To find where the mean nearest-neighbour distance of CsF (rock salt) equals 2.965 Å within 0.002 Å, we vary the biaxial strain in the (001) plane and calculate each setting with r2SCAN in VASP. We compute this quantity only at 0, +1, +2 and +3 %.

Starting at 0 %, we obtain a value of 3.007 Å. Because the first run sits at an extreme setting and its value exceeds the target, every remaining candidate lies on one side. The next run uses +1 % and yields 2.992 Å. The straight line through the two most recent points crosses the target at roughly +2.8 %. Running at +3 %, as close as the settings allow, gives 2.965 Å. With this value inside the tolerance around the target of 2.965 Å, the search concludes.